## Selecting from crystals that contain aluminium for a required elastic constant C12

We look for a crystal with an elastic constant C12 of 39.68 GPa, give or take 4.00 GPa, among 9 crystals that contain aluminium. Each candidate is calculated in turn with PBEsol in Quantum ESPRESSO.

The candidates and their formation energy, as known from earlier calculations, are these:

| candidate | formation energy (eV/atom) |
|---|---|
| CaLaAlO4 (I4mm) | -3.287 |
| Sc3AlC (Pm-3m) | -0.631 |
| Sr2NbAlO6 (Fm-3m) | -3.120 |
| Al2PbTe4 (I422) | -0.372 |
| ZrAlCu2 (Heusler) | -0.384 |
| AlGa2SbAs2 (P3m1) | -0.259 |
| ScAl2InN4 (R-3m) | -1.079 |
| Al3Rh (P-6m2) | -0.386 |
| YAlO3 (P3m1) | -3.086 |

In crystals that contain aluminium, as earlier results show, the elastic constant C12 mostly decreases as the formation energy becomes higher. This served as our guide in the search.

Our first candidate, Al3Rh, gives an elastic constant C12 of 78.28 GPa.

The result is above the target. We therefore pick AlGa2SbAs2, whose formation energy is higher at -0.259 eV/atom, and obtain 40.43 GPa.

This crystal is the one the search was after. Finding it took two runs in total.